The goal is an ionisation energy of 5.26 eV for SiC (wurtzite), within 0.01 eV. The setting varied is the thickness of a hydrogen-capped film with (10-10) faces. Calculations use r2SCAN in VASP 6.6.1. The calculations start from structures that had already been relaxed with PBEsol. The available settings are limited to 5.3, 8, 10.7 and 13.3 Å.

A first calculation is made at 13.3 Å. It returns 5.14 eV. An extreme setting was used first. Its result is too low. This leaves the settings on one side only. The workflow selects 10.7 Å from them and obtains 5.16 eV. The change moved the value toward the target without reaching it. The next run continues in the same direction, at 5.3 Å. It gives 5.26 eV. The result is close enough to the target. The search finishes after three runs.